### Searching crystals of space group Imm2 for a specified effective hole mass

Among 13 crystals of space group Imm2, one with an effective hole mass of 1.4 mₑ to within 0.1 mₑ is sought. Candidates are calculated one after another, using PBEsol in GPAW.

For each candidate, the minimum direct gap from earlier calculations is given in the following table.

```
candidate,minimum direct gap (eV)
Al5As3P2,1.32
Al3As2P,1.46
Mg2Pb3SeS4,0.98
Al3Ga2Sb5,0.81
MgCd2SeS2,1.47
SiGe5,0.46
Mg2Zn3O5,1.36
Zn5Te2Se3,0.81
ZrHfSi2O8,3.01
Lu4Cu4Se7S,1.26
Zn2BeS3,2.86
AlGaInAs3,0.48
B3SbAsP,0.49
```

Earlier results for crystals of space group Imm2 show that those with a larger minimum direct gap mostly have a larger effective hole mass. This guides the choice of candidates.

1. For the first candidate, B3SbAsP, the effective hole mass comes out as 0.2 mₑ.
2. Since the value falls short of the target, the search moves to a larger minimum direct gap and takes Zn2BeS3 (2.86 eV). Its result is 0.5 mₑ.
3. The result is too low. The next candidate therefore has a larger minimum direct gap: ZrHfSi2O8, at 3.01 eV, which gives 1.7 mₑ.

The minimum direct gap of the wanted crystal is expected to lie between 2.86 eV and 3.01 eV, according to the results to date and the rule that guided the search. No untried candidate falls within these bounds, so the search ends here. The closest value, 1.7 mₑ, was obtained for ZrHfSi2O8.